# Finding the biaxial strain in the (001) plane that gives Ti5Nb (Pmm2) a target volume per atom

Using GPAW at the PBEsol level, we searched for the biaxial strain in the (001) plane giving Ti5Nb (Pmm2) a volume per atom of 16.58 Å³, within 0.04 Å³. We can carry out calculations at -3, -2, -1 and 0 %, and at no other settings.

At 0 % the result is 16.68 Å³.

Because stretching a crystal usually gives it more volume, a result that is too high calls for a move towards −1 %. That run gives 16.49 Å³. The search ends without a match. The results for −1 % and 0 %, which are neighbours, bracket 16.58 Å³, yet both fall outside the tolerance. −1 % comes closest with 16.49 Å³. Linear interpolation puts the target at about −0.5 %.